# Adjusting the pressure to reach a set maximum zone-centre phonon frequency without LO shift in CuSn (NiAs type)

The pressure at which the maximum zone-centre phonon frequency without LO shift of CuSn (NiAs type) attains 256.20 cm⁻¹, within 1.00 cm⁻¹, was located by means of PBEsol calculations in VASP 6.6.1. Runs are available at 0, 2, 4 and 6 GPa and at no other settings.

We began at 0 GPa, which yielded 236.38 cm⁻¹. An extreme setting was used for the first run, and its value fell short of the target. The remaining candidates therefore all lay to one side of it. Moving to 2 GPa gave 246.03 cm⁻¹.

A linear estimate based on the last two runs places the target near 4.1 GPa. We therefore calculated at 4 GPa, the closest available setting, and obtained 255.51 cm⁻¹. With this value inside the tolerance, the search was concluded.

The following table gathers every run mentioned in this section, arranged in the order in which each was made.

```
pressure (GPa)  max. phonon at Γ, no LO shift (cm⁻¹)
0                                             236.38
2                                             246.03
4                                             255.51
```